### Reaching a target pressure for HgF2 (fluorite) by varying the uniaxial strain along z

Using the unnamed code with PBEsol, we search for the uniaxial strain along z at which the pressure of HgF2 (fluorite) comes to -1.0 GPa within 0.2 GPa. We can run calculations at -3, -2.5, -2, -1.5, -1, -0.5, +0.5, +1, +2, +2.5 and +3 %, and at no other settings.

At -1 %, the starting point, the result is 1.1 GPa. It is well established that stretching a crystal lowers the pressure in it. With the current value too high, the sensible next choice is +2.5 %, and it yields -2.4 GPa. A linear estimate through the two most recent results points to about +1.10 %. At +1 %, the nearest setting available, we get -1.0 GPa. Since this lies within the tolerance, no further runs are needed.

For reference, every run described above is collected in the following table, in the order it was carried out.

| strain (%) | pressure (GPa) |
|---|---|
| -1 | 1.1 |
| 2.5 | -2.4 |
| 1 | -1.0 |